Goal: a density of 4.398 g/cm³ for Ge3P2N2 (Pm), within 0.010 g/cm³, by tuning the biaxial strain in the (001) plane. Calculations: SevenNet-0 in SevenNet 0.13.0. My runs have to be done at one of -2, -1, 0, +1 and +2 %.

I started at +2 % and got 4.308 g/cm³.

Result is too low. From physics, stretching a crystal usually lowers its density. Next I ran +1 %, and it gave 4.355 g/cm³.

Drawing a straight line through the last two points puts the target near +0.1 %. At 0 %, the nearest available, the result is 4.404 g/cm³.

This is within tolerance, so the search ends after three runs.